**Thickness of a film with (110) faces needed for a chosen mean nearest-neighbour distance in AlP (zinc blende)**

Question: at which thickness of a film with (110) faces does the mean nearest-neighbour distance of AlP (zinc blende) reach 2.353 Å, within 0.001 Å? We answer this with r2SCAN calculations in GPAW. Runs are only possible at 5.8, 9.7, 13.5 and 17.4 Å.

Starting point: 5.8 Å. This gives 2.338 Å.

Run one sat at the edge of the available settings. The value it gave was too low. So the search can only move one way from here. Next up is 13.5 Å, which gives 2.348 Å.

We moved in the right direction but fell short. So we go on to 17.4 Å. The result is 2.353 Å.

This matches 2.353 Å within the tolerance. No further runs are needed.